For Zr2HfTiN4 (Cmmm), we search for the share of N replaced by C that brings the lattice parameter a to 6.3738 Å, accepting any result within 0.0030 Å. All runs use PBE in Quantum ESPRESSO. Runs are available at 0, 6.25, 12.5 and 25 % and at no other settings.

The first run, at 25 %, gives 6.4142 Å. With the first run at a limit of the range and its value too high, the remaining choices all lie on one side. The run at 12.5 % yields 6.3912 Å. The last step did not go far enough, although its direction was right. A run further along, at 6.25 %, yields 6.3814 Å. A straight line through the last two runs reaches the target at about 1.4 %. The nearest available setting is 0 %, which gives 6.3674 Å. We therefore have to stop without a setting that meets the target. The results for 0 % and 6.25 % bracket the target of 6.3738 Å, but both miss the tolerance. 0 % comes closest, giving 6.3674 Å. A straight line between the two results crosses the target at about 2.9 %.